## The ionisation energy of films with (11-20) faces: a search for a target value

Here we search among crystals. There are 9 films with (11-20) faces to choose from. We want an ionisation energy of 5.94 eV (within 0.04 eV). Each calculation uses GPAW with LDA and covers one candidate. Earlier calculations give the band gap of each candidate. They are listed below.

| candidate | crystal structure | film | band gap (eV) |
|---|---|---|---|
| AlBAs2(11-20) | R3m | 5.5 Å | 0.445 |
| Cd3Te2Se(11-20) | P3m1 | 8.9 Å | 1.288 |
| Cd2TeSe(11-20) | P3m1 | 4.4 Å | 2.126 |
| Zn2CdSe3(11-20) | P3m1 | 6.1 Å | 1.689 |
| Si(11-20) | P6_3/mmc | 9.5 Å, H-capped | 1.194 |
| ZnTe(11-20) | wurtzite | 6.4 Å | 1.844 |
| InAgAsI(11-20) | R3m | 4.3 Å | 1.734 |
| K2BrCl(11-20) | R-3m | 8.8 Å | 4.075 |
| MgGeO3(11-20) | R-3 | 4.9 Å | 2.720 |

Among films with (11-20) faces, a larger band gap mostly goes with a higher ionisation energy. This guides our choice.

1. The first candidate is ZnTe(11-20). Its ionisation energy comes out at 5.64 eV.
2. To bring the value up, the next candidate has a larger band gap: Cd2TeSe(11-20) (2.126 eV). The result is 5.84 eV.
3. With the result below the target, the search moved to MgGeO3(11-20), whose band gap is larger at 2.720 eV, and obtained 7.16 eV.

So far, nothing fits. Our rule, applied to the results, narrows the band gap to the range from 2.126 eV to 2.720 eV. We have no untried crystal in that range. The best we found was Cd2TeSe(11-20), at 5.84 eV.